Among 8 crystals of three elements, I'm looking for one whose bulk modulus comes to 185 GPa, within 6 GPa. Method: PBEsol in the unnamed code, one candidate per run. Earlier calculations give the volume per atom of every candidate, listed below.

| candidate | volume per atom (Å³) |
|---|---|
| Au2PdPt (P-6m2) | 15.892 |
| TiZnN2 (P3m1) | 10.426 |
| TiAl4Mo (C2/m) | 15.178 |
| MoSiGe (Fdd2) | 14.042 |
| Ca2Cl3F (Pmn2_1) | 20.698 |
| In5AsP4 (Imm2) | 25.919 |
| CoCu2Ag (P-6m2) | 12.624 |
| VBe3O4 (Pm-3m) | 7.279 |

Among crystals of three elements, a larger volume per atom has mostly gone with a lower bulk modulus in earlier results, so the search uses that as a guide.

Starting with VBe3O4, the calculated bulk modulus is 227 GPa. That's too high, so next is a crystal with a larger volume per atom: TiZnN2, at 10.426 Å³. It gives 214 GPa. A straight line through the last two results puts the target at a volume per atom of about 17.446 Å³. Among the remaining candidates, Au2PdPt comes nearest, at 15.892 Å³. It gives 208 GPa. Too high. Going to a larger volume per atom, I picked Ca2Cl3F (20.698 Å³), which gives 31 GPa. Nothing found after four runs. The goal was 185 GPa, and the results point to a volume per atom somewhere between 15.892 Å³ and 20.698 Å³. No candidate left to try sits in that range. The nearest value came from Au2PdPt, with 208 GPa.